We look among 12 crystals that contain silicon for one with a longitudinal speed of sound of 8.74 km/s, within 0.20 km/s. The longitudinal speed of sound is calculated with PBEsol in VASP 6.6.1, one candidate after another.

We begin from the mean nearest-neighbour distance of the candidates, taken from earlier calculations and given in the table that follows.

| candidate | mean nearest-neighbour distance (Å) |
|---|---|
| Nb4AlSiN2 (P-6m2) | 2.317 |
| Si7Ge (P-43m) | 2.362 |
| Si3Ge5 (P-43m) | 2.408 |
| Ca2Si (antifluorite) | 3.073 |
| SrLaCu4Si4 (Cmmm) | 2.557 |
| TiSiO4 (Pmmm) | 1.836 |
| Mg8SiSn3 (Pm-3m) | 2.829 |
| Si5Sn3 (P-4m2) | 2.514 |
| Si2SnC3 (P6_3mc) | 1.918 |
| Li2HgSiTe3S (Cm) | 2.421 |
| TiNiRuSi2 (I-4m2) | 2.398 |
| Pt2Si (P-62m) | 2.420 |

Among crystals that contain silicon, a larger mean nearest-neighbour distance mostly goes with a lower longitudinal speed of sound, as earlier results show. This tells us which candidates to try first.

The search opens with Si3Ge5, which gives 5.95 km/s. To raise the value, the next candidate is TiSiO4, with a smaller mean nearest-neighbour distance, namely 1.836 Å. Its result is 10.13 km/s. Drawing a straight line through the last two results, we expect the target near a mean nearest-neighbour distance of 2.026 Å. The closest remaining candidate is Si2SnC3 (1.918 Å), which yields 8.67 km/s. The result agrees with the target within the tolerance, so the search ends with this crystal.